This search varies the pressure for SiO2 (Imma). The target density is 2.49 g/cm³, within 0.03 g/cm³. Each run is a calculation with PBEsol in the unnamed plane-wave code. Calculations can be done at -2, -1, 0, 0.3, 0.7, 3, 5, 7.5 and 10 GPa and at no other setting.

At 0 GPa, the first run gives 1.78 g/cm³. The value so far is too low. Since pressure raises the density, the next setting is 3 GPa. It gives 2.25 g/cm³. The last two runs define a straight line. It meets the target near 4.53 GPa. The closest setting is 5 GPa, which gives 2.34 g/cm³.

Drawing a straight line through the last two results points to about 8.33 GPa. The next run is at 7.5 GPa, the nearest possible. It gives 2.42 g/cm³. A straight line through the last two runs reaches the target at about 9.69 GPa. The nearest available setting is 10 GPa. It gives 2.49 g/cm³. The result is close enough to the target. No further run is needed.

The table gives every run in sequence.

| pressure (GPa) | density (g/cm³) |
|---|---|
| 0 | 1.78 |
| 3 | 2.25 |
| 5 | 2.34 |
| 7.5 | 2.42 |
| 10 | 2.49 |